### Setting the volume per atom of TiNbGe2 (Cmmm) by way of the pressure

The target for TiNbGe2 (Cmmm) is a volume per atom of 15.614 Å³, within 0.050 Å³. The setting to find is the pressure, and MACE-MPA-0 calculations in MACE are used for it. Calculations can be done at 0, 2.5, 5, 7.5 and 10 GPa and at no other setting.

The first run, at 2.5 GPa, gives 16.291 Å³. So far the result is too high. We know that pressure lowers the volume per atom. That points to 7.5 GPa, which gives 15.824 Å³. Going by a straight line through the last two results, the target should be near 9.7 GPa. At 10 GPa, the nearest setting, we get 15.621 Å³. That is within the tolerance, so the search stops here.

Here are the runs from this text, listed in order.

| pressure (GPa) | volume per atom (Å³) |
|---|---|
| 2.5 | 16.291 |
| 7.5 | 15.824 |
| 10 | 15.621 |